**Tuning of the Fermi velocity of MgCuPCl (Pmm2) by pressure**

For MgCuPCl (Pmm2), the pressure giving a Fermi velocity of 4.933 ×10⁵ m/s within 0.020 ×10⁵ m/s is located with r2SCAN calculations in VASP 6.6.1. The crystal structures were relaxed with PBE before these calculations. The settings available for runs are limited to 0, 1.5, 3 and 6 GPa.

Starting at 0 GPa, the result is 4.883 ×10⁵ m/s. The opening run at the outermost setting gave too low a value. The search was accordingly continued on the only side left, with 3 GPa, for which 5.043 ×10⁵ m/s was obtained. A straight line through the last two runs reaches the target at about 0.9 GPa. The nearest available setting is 1.5 GPa, which gives 4.946 ×10⁵ m/s. Since the target is reached within the tolerance, the search is complete.